Searching films with (11-20) faces for a wanted surface energy

This search asks which of 10 films with (11-20) faces reaches a surface energy of 0.337 J/m², within 0.060 J/m². We use PET-OMAD-S in UPET 0.3.1 and calculate one candidate at a time.

For each candidate, the mean nearest-neighbour distance is known from previous calculations. These values are collected here.

| candidate | crystal structure | film | mean nearest-neighbour distance (Å) |
|---|---|---|---|
| GaAs(11-20) | wurtzite | 6.0 Å | 2.433 |
| CdSnAsP(11-20) | R3m | 8.5 Å | 2.547 |
| Nb2CN(11-20) | P-6m2 | 8.9 Å | 2.143 |
| Sn3Te2Se(11-20) | P-3m1 | 4.5 Å | 2.845 |
| ZnHgSe2(11-20) | P3m1 | 4.1 Å | 2.422 |
| WMoN2(11-20) | P3m1 | 8.7 Å | 1.976 |
| YZn4Au(11-20) | P6/mmm | 8.8 Å | 2.631 |
| GaIn3N4(11-20) | R3m | 3.4 Å | 1.968 |
| Pb2TeSe(11-20) | R-3m | 8.8 Å | 2.911 |
| HgZnTe2(11-20) | R3m | 6.6 Å | 2.644 |

A useful guide here comes from earlier results for films with (11-20) faces. In these, a larger mean nearest-neighbour distance is mostly found together with a lower surface energy, and we chose candidates accordingly.

We start with CdSnAsP(11-20). Its surface energy is 0.422 J/m². That is too high. The next candidate should have a larger mean nearest-neighbour distance, so we choose YZn4Au(11-20), with 2.631 Å, and obtain 1.130 J/m². The result for YZn4Au(11-20) does not fit the rule of thumb, since it lies further from the target than before. More than the mean nearest-neighbour distance must play a part, so we keep searching. We need to bring the value down, so the next crystal should have a larger mean nearest-neighbour distance. We pick Pb2TeSe(11-20) (2.911 Å) and get 0.316 J/m². With this result the crystal meets the requirement, and the search stops.